The goal here is to find the share of Li replaced by Na at which LiLuRhSb (F-43m) has a band gap of 0.211 eV, within 0.040 eV. We answer this with PBEsol, using the unnamed code. You may choose only among 0, 33.3, 66.7 and 100 %, since no other settings can be run.

As a starting point, we take 33.3 %. The result is 0.515 eV. The result lies too high. One point alone does not show the trend, so we add a run at 66.7 %, which yields 0.203 eV. That meets the target: at 66.7 %, the value is 0.203 eV. For exactly 0.211 eV, interpolation between the runs gives a setting of about 65.8 %.